**The thickness of a film with (11-20) faces required for a chosen minimum direct gap in Zn3CdSe2S2 (P3m1)**

In this exercise, the thickness of a film with (11-20) faces is varied until the minimum direct gap of Zn3CdSe2S2 (P3m1) equals 1.81 eV within 0.05 eV. The values are calculated with revPBE using GPAW 26.7.0. All structures entered the calculations in the form obtained from an earlier relaxation with PBE. Only the settings 4, 6, 8 and 10 Å may be used for runs. Intermediate values are not accessible.

We begin at 8 Å, which yields 2.03 eV.

The result lies above the target. To learn in which direction to move, we make a second run at 10 Å and obtain 1.81 eV. The result therefore meets the target within the tolerance. In total, two runs were needed.